SiO2 (rutile): adjusting biaxial strain in the (001) plane to reach a set minimum direct gap

This search aimed to find the biaxial strain in the (001) plane that brings the minimum direct gap of SiO2 (rutile) to 5.38 eV, within 0.04 eV. All runs used PBEsol in Quantum ESPRESSO 7.5. The possible settings were -1.5, 0, +1.5 and +3 %, and runs were restricted to these.

We started at -1.5 %, which gave 5.62 eV. After the first run at the end of the range gave too high a value, the only settings left were on one side of it. We ran +1.5 % next. The result was 5.11 eV. A linear estimate from the last two runs gave about -0.1 %. At 0 %, the nearest available setting, the result was 5.35 eV. This was close enough to 5.38 eV, which ended the search after three runs.